Elastic constant C44 of crystals that contain arsenic: search for a target value

The search looks among 12 crystals that contain arsenic for one with an elastic constant C44 of 5 GPa, within 1 GPa. Candidates are calculated one by one with PET-OMAD-S in UPET 0.3.1. The following values of volume per atom come from earlier calculations on the candidates.

```
candidate    structure  volume per atom (Å³)
Al3InAs2N2       P-4m2                16.491
BAs           wurtzite                13.653
Al3InAs4           R3m                24.156
VInHg2As4          I-4                25.858
Mg2AsI            P3m1                31.164
GaInAs2            R3m                25.518
Ga5Sb4As           R3m                27.330
BaPdAs           P-6m2                25.446
GaIn4As3N8        P3m1                14.454
Ga7Sb4As3          R3m                25.998
Ga2In5SbAs6        R3m                27.543
AlGa2As2P        I-4m2                21.882
```

Earlier results for crystals that contain arsenic show that those with a larger volume per atom mostly have a lower elastic constant C44. This trend guided the choice of candidates.

For BAs, the first candidate, the elastic constant C44 comes out as 88 GPa.

Since the value is above the target, Mg2AsI is chosen for its larger volume per atom of 31.164 Å³. Its result is 5 GPa.

This is the crystal sought. The search took two runs.